The task is to find which of 14 crystals that contain aluminium comes to a band gap of 4.05 eV, allowing 0.20 eV. The candidates are calculated with G0W0@PBEsol in VASP, one at a time. Before these calculations, the crystal structures were relaxed with PBEsol, which is another method. The following table gives the mean atomic mass of all candidates, which is known beforehand.

```
candidate,mean atomic mass (u)
HfAl2PbO6 (P4/mmm),53.6
AlInO3 (R3m),38.0
K2AlInTe4 (I-42m),91.3
AlGaO3 (R32),28.9
ScAl2BiO6 (P-3m1),40.4
YAlO3 (R32),32.8
Al2In2SbAsP2 (Pm),67.8
InAlN2 (R3m),42.5
AlGaHgSe2 (C2/m),91.0
Al2Ga4SbAs5 (Pm),69.1
AlGa4InP6 (R3),50.5
Sc2AlGaO6 (P-6m2),28.3
SrLiAlF6 (P312),26.2
AlIn3N4 (P-43m),53.4
```

Earlier results for crystals that contain aluminium show that those with a higher mean atomic mass mostly have a lower value of the band gap. This was used to guide the choice of candidates.

The first calculation is for AlGaO3 and gives 6.33 eV. The value is too high. The next choice is therefore AlGa4InP6, which has a higher mean atomic mass of 50.5 u, and its result is 2.06 eV. A straight line through the two latest results points to a mean atomic mass near 40.4 u. The remaining candidate closest to this is ScAl2BiO6 (40.4 u). The calculation yields 2.94 eV. The value is too low. The next choice is therefore YAlO3, which has a lower mean atomic mass of 32.8 u, and its result is 6.18 eV. The last two results give a straight line. The target lies at a mean atomic mass of about 37.8 u. Of the candidates left, AlInO3 is closest (38.0 u). It gives 3.98 eV. This result is close enough to the target of 4.05 eV, so the search ends with this crystal after five runs.